Using r2SCAN+rVV10 in VASP, we calculate the Fermi velocity of AlRu (CsCl type) at several values of the biaxial strain in the (001) plane until it reaches 5.88 ×10⁵ m/s, within 0.01 ×10⁵ m/s. The calculations use crystal structures that had already been relaxed with another method, PBEsol. Here the available settings are -2, -1, 0, +1 and +2 %, and results exist for no others.

The search opens with a run at 0 %, which gives 5.83 ×10⁵ m/s. This is too low, and with a single run it is not clear which way to go, so a second run is made at +1 %. It gives 5.76 ×10⁵ m/s. The linear estimate from the last two runs is about -0.7 %, so the next run is at the nearest available setting, -1 %. It gives 5.89 ×10⁵ m/s. That is close enough to the target, and the search is complete after three runs.